Which of 9 crystals that contain aluminium has a mean nearest-neighbour distance of 2.3892 Å, to within 0.0300 Å? To find out, the mean nearest-neighbour distance is calculated for one candidate at a time with MACE-MPA-0 in MACE.

The candidates and their known values of mean atomic mass are these:

\begin{tabular}{lrr}
\hline
candidate & structure & mean atomic mass (u) \\
\hline
Al3CuPtIr & P4mm & 88.63 \\
AlGaBi2 & P3m1 & 128.67 \\
AlCl3 & ReO3 type & 33.33 \\
BaAlGaTe4 & I222 & 106.35 \\
Al5Ni & C2/m & 32.27 \\
Al3InAs4 & Cm & 61.93 \\
Al6As2C3 & R-3m & 31.62 \\
Y2Al3GaN6 & Cm & 34.38 \\
SrHfAl2O6 & P4/mmm & 41.61 \\
\hline
\end{tabular}

For crystals that contain aluminium, past results indicate that the mean atomic mass and the mean nearest-neighbour distance tend to rise together. A higher mean atomic mass therefore points to a larger mean nearest-neighbour distance, which informs the next choice. First up is Al3CuPtIr: its mean nearest-neighbour distance comes out at 2.5977 Å. Since the value is above the target, a crystal with a lower mean atomic mass comes next. Al3InAs4, whose mean atomic mass is 61.93 u, yields 2.4888 Å. A straight line through the last two points suggests a mean atomic mass near 37.51 u. Of those left, Y2Al3GaN6 (34.38 u) comes closest, and yields 1.9665 Å. The result falls short, pointing to a crystal with a higher mean atomic mass. We take SrHfAl2O6, at 41.61 u, and obtain 1.9936 Å. Here the search runs out of candidates. The guiding rule and the figures gathered over four runs suggest that the crystal in question ought to have a mean atomic mass between 41.61 u and 61.93 u. None of the untried crystals falls within those bounds, however. The best result remains that of Al3InAs4, at 2.4888 Å.